Al3InO6 (Cm): share of O replaced by N needed for a chosen lattice parameter b

Target: a lattice parameter b of 3.0430 Å for Al3InO6 (Cm), within 0.0004 Å, to be reached by adjusting the share of O replaced by N. Runs use PBEsol in VASP. Possible settings: 0, 5.56, 8.33 and 16.67 % only.

Starting at 16.67 %: 3.0155 Å. The first run used an extreme setting and gave a value that is too low, so only settings on one side remain. Next is 5.56 %, which gives 3.0442 Å. With the target between the values at 5.56 % and 16.67 %, the run at 8.33 % gives 3.0431 Å. Target reached within the tolerance after three runs, so no further runs are needed. By interpolation between the runs, the setting for exactly 3.0430 Å is about 8.36 %.